Among 14 crystals of four elements, the one with a Debye temperature of 307 K, within 10 K, was sought by calculating one candidate after another with MACE-MPA-0 in MACE. For each candidate, the volume per atom is already known from previous calculations and is shown below.

```
candidate           volume per atom (Å³)
ZrSi3Ge2C2 (Cm)                     15.0
CoPt3Si3Ge (Pm)                     14.7
TiAl2CoNi2 (Amm2)                   12.4
ZrNbCN (P4/mmm)                     11.8
YTaZnRe (F-43m)                     17.8
Ga4CdCuO8 (F-43m)                   11.4
Ba2SrRuO6 (R-3)                     16.1
Mg4HfTiO8 (C2/m)                    11.5
RbCaYTe3 (Cmcm)                     39.6
Si2SnS3O3 (P1)                      19.2
HfSi4Ge2C3 (I-4m2)                  15.1
SiGeS3O (P1)                        22.4
SrTaRu2Si2 (P4mm)                   19.8
Ba2CaNb3O9 (Cmmm)                   13.9
```

Since earlier results for crystals of four elements mostly pair a larger volume per atom with a lower Debye temperature, candidates were chosen with this in mind.

ZrSi3Ge2C2 is taken first, and its Debye temperature comes to 385 K. Being too high, the result leads to Si2SnS3O3, a candidate with a larger volume per atom of 19.2 Å³. Its calculation gives 305 K. That matches 307 K within the tolerance, so this crystal is the one being looked for.